The question is which biaxial strain in the (110) plane gives Nb3Ge (Pm-3n) a strain normal to the plane of 1.96 %, within a tolerance of 0.20 %. Each step is a calculation with PET-OMat-S, carried out in UPET. Runs are available at -2, -1, +1 and +2 % and at no other settings.

To begin with, a run at +2 % gives -1.90 %. So far the result is too low. Physics offers a guide here: a crystal that is stretched in a plane usually gets thinner across it. Following that hint, the next run uses +1 % and yields -0.97 %. Fitting a straight line to the last two points puts the target near -2.2 %. At -2 %, the nearest setting available, the result is 1.98 %. This result is close enough to the target of 1.96 %, and the search stops.